Among 9 point defects in crystals that contain antimony, the aim is to find a crystal with a defect formation energy of 1.24 eV, within 0.07 eV. Each candidate is calculated in turn, using PBE+D3 in CP2K.

The following table gives the outward shift of the neighbours of the candidates, taken from calculations made earlier.

| candidate | crystal structure | defect | mean outward shift of neighbours (Å) |
|---|---|---|---|
| InSb3Te6 | – | Te-on-Sb antisite (site 1 of 3), sheet, cell of 20 atoms | 0.01 |
| BiSb3Te6 | R3m | Sb vacancy (site 1 of 3), cell of 29 atoms | -0.03 |
| BiSbTe3 | – | Sb vacancy, sheet, cell of 19 atoms | 0.20 |
| Sb2Te3 | R-3m | Sb vacancy, +2% biaxial strain in the (0001) plane, cell of 34 atoms | 0.00 |
| Ag3SbS3 | R3c | Sb vacancy, cell of 27 atoms | -0.15 |
| Sb2TeSe2 | R3m | Sb-on-Se antisite (6-fold site), +3% biaxial strain in the (0001) plane, cell of 35 atoms | 0.02 |
| Sb2Te2S | P1 | Te-on-S antisite (site 1 of 3), cell of 30 atoms | 0.08 |
| InSb3Te3Se3 | P1 | Se-on-Sb antisite (site 3 of 3), cell of 30 atoms | 0.09 |
| Al2GaInSb4 | Pmm2 | Sb vacancy (next to 2 Al and 2 In), cell of 31 atoms | -0.30 |

Earlier results for point defects in crystals that contain antimony indicate that a larger outward shift of the neighbours mostly goes with a lower defect formation energy, and the workflow uses this to choose among the candidates.

The first calculation, for the Te-on-Sb antisite in InSb3Te6, yields 0.80 eV. With the last result too low, the Sb vacancy in BiSb3Te6 is chosen next for its smaller outward shift of the neighbours of -0.03 Å. Its calculation gives 1.85 eV. The linear estimate from the last two results is an outward shift of the neighbours of about -0.01 Å. Among those left, the Sb vacancy in Sb2Te3 lies closest (0.00 Å) and gives 1.28 eV. The result matches the target of 1.24 eV within the tolerance, so the search stops with this crystal.